# Search among crystals of space group I-4 for a crystal with a set longitudinal speed of sound

The question addressed is which of 10 crystals of space group I-4 has a longitudinal speed of sound of 2.840 km/s, within 0.300 km/s. The longitudinal speed of sound is calculated one candidate at a time with SevenNet-l3i5 in SevenNet 0.13.0. Known values of the mean atomic mass are available for every candidate, as listed here.

```
candidate,mean atomic mass (u)
Sc2CdTe4,101.82
AlGaAg2S4,55.09
Cu2HgSnSe4,95.28
YMg4NbO8,29.07
Zr2SiGeO8,34.26
AlGaCdTe4,102.79
Si4PbC5,37.96
Si4SnC5,29.11
Si4GeC5,24.50
YGaIn2N4,55.54
```

In choosing candidates, use is made of earlier results for crystals of space group I-4, in which a lower longitudinal speed of sound was mostly found where the mean atomic mass was higher.

1. A first calculation was made for YMg4NbO8, giving 5.952 km/s.
2. The last result lies above the target, which points to a crystal with a higher mean atomic mass. YGaIn2N4, at 55.54 u, produces 5.720 km/s.
3. That is too high, so the next candidate should have a higher mean atomic mass: Cu2HgSnSe4, with a mean atomic mass of 95.28 u. It gives 3.467 km/s.
4. Since the result was too high, AlGaCdTe4 was chosen next for its higher mean atomic mass of 102.79 u. A value of 2.917 km/s was obtained.

Since this crystal meets the target, it is taken as the result of the search, which required four runs.